Task: find the biaxial strain in the (100) plane at which MnFeNi5Pt (P4/mmm) has a mean nearest-neighbour distance of 2.486 Å ± 0.002 Å, using PBEsol in GPAW. Runs can be done only at -1.5, -1, -0.5 and 0 %.

Starting point: 0 %, giving 2.506 Å.

So far the result is too high, and stretching a crystal usually moves its atoms apart. The search therefore moves to -1 % and obtains 2.485 Å. The result is close enough to 2.486 Å, and the search ends here.